Target maximum zone-centre phonon frequency without LO shift among crystals of four elements

We want to find, among 11 crystals of four elements, one with a maximum zone-centre phonon frequency without LO shift of 1090.69 cm⁻¹, give or take 20.00 cm⁻¹. Candidates are calculated one after another with MACE-MPA-0 in MACE 0.3.16. Earlier calculations give the following mean nearest-neighbour distances for the candidates.

| candidate | structure | mean nearest-neighbour distance (Å) |
|---|---|---|
| ZnPdRuPb | P4mm | 2.736 |
| CrCoAsP | P3m1 | 2.321 |
| Sn4Pb2Se3S3 | P2/m | 2.990 |
| YTiSO2 | P4/mmm | 2.199 |
| SrCa2Pd3O6 | Cmmm | 2.163 |
| CaTi2ZnO6 | P4/mmm | 2.090 |
| YSc4BN6 | P3m1 | 1.988 |
| SrHf2PbO6 | Fm-3m | 2.247 |
| BaZrNi8Sn2 | Cmmm | 2.551 |
| Mg2ZnGeO4 | Amm2 | 2.005 |
| BeAg2PbSe4 | I-4 | 2.403 |

Earlier results for crystals of four elements show that those with a larger mean nearest-neighbour distance mostly have a lower maximum zone-centre phonon frequency without LO shift, which guides the choice.

The first candidate is Sn4Pb2Se3S3, and its maximum zone-centre phonon frequency without LO shift comes out as 202.78 cm⁻¹.

The value falls short of the target, which points to a smaller mean nearest-neighbour distance. The next candidate is Mg2ZnGeO4, with 2.005 Å, giving 535.67 cm⁻¹.

Since the value is too low, a crystal with a smaller mean nearest-neighbour distance comes next. That is YSc4BN6, at 1.988 Å, and it yields 1081.61 cm⁻¹.

The result meets the target of 1090.69 cm⁻¹, so this is the crystal we wanted.